Tuning the volume per atom of Ta2C (CdI2 type) by varying the pressure

Goal: the pressure at which Ta2C (CdI2 type) has a volume per atom of 13.33 Å³, within 0.02 Å³. Calculations with PBEsol in the unnamed code. Runs are possible only at 0, 3, 6 and 9 GPa.

At 0 GPa the result is 13.61 Å³. Because pressure lowers the volume per atom and the current value is too high, 3 GPa is tried next. It gives 13.46 Å³. By a linear estimate the target lies at about 5.6 GPa. Next run at 6 GPa, the nearest setting: 13.33 Å³. That meets the target of 13.33 Å³ within tolerance after three runs. Search complete.